Which of 11 crystals of space group P1 has an effective hole mass of 0.47 mₑ, within 0.02 mₑ? The effective hole mass is calculated with r2SCAN+D3(BJ) in VASP for one candidate at a time. The table below lists the band gap of each candidate, taken from calculations made earlier.

| candidate | band gap (eV) |
|---|---|
| Hf4TeSe3S4 | 0.7 |
| GeSnSe2S2 | 1.9 |
| Ge3SnSe4S4 | 1.8 |
| BiSb5Te3Se4S2 | 0.7 |
| Be4I5Br3 | 4.7 |
| Si2Sb2Te3S3 | 0.9 |
| In4SeS3 | 1.5 |
| In4Se3S | 1.4 |
| GeSn3Se4S4 | 1.9 |
| AlIn2Se3 | 1.4 |
| Bi3Sb3Te3Se4S2 | 0.8 |

The choice of candidates rests on earlier results for crystals of space group P1: in these, a larger band gap usually comes with a larger effective hole mass.

The calculation for the first candidate, Hf4TeSe3S4, yields 0.30 mₑ.

The value falls short of the target, so the search moves to a larger band gap, taking Si2Sb2Te3S3 (0.9 eV). Its result is 0.82 mₑ.

The value exceeds the target, so the search moves to a smaller band gap, taking Bi3Sb3Te3Se4S2 (0.8 eV). Its result is 0.47 mₑ.

This crystal meets the target, and the search ends after three runs.